The question is at which thickness of a film with (110) faces the band gap of MgTe (rock salt) reaches 0.954 eV, to within 0.060 eV. Calculations with GPAW 26.7.0 at the PBEsol+D3(BJ) level are used to answer it. The calculations start from structures that had been relaxed with r2SCAN. Calculations are, however, available only at 4.2, 8.4, 12.5 and 16.7 Å, so the answer must be drawn from these settings alone.

Starting at 16.7 Å, one obtains 0.440 eV.

12.5 Å is taken next, because the first run, made at the outermost setting, returned a value that was too low and so left only one direction open. The value at 12.5 Å is 0.588 eV.

Since the previous step fell short, the setting is advanced to 8.4 Å, where the result is 0.945 eV.

With the target met to within the tolerance, nothing further is required.

The calculations just described are summarised, run by run and in the order performed, in the following table.

| thickness (Å) | band gap (eV) |
|---|---|
| 16.7 | 0.440 |
| 12.5 | 0.588 |
| 8.4 | 0.945 |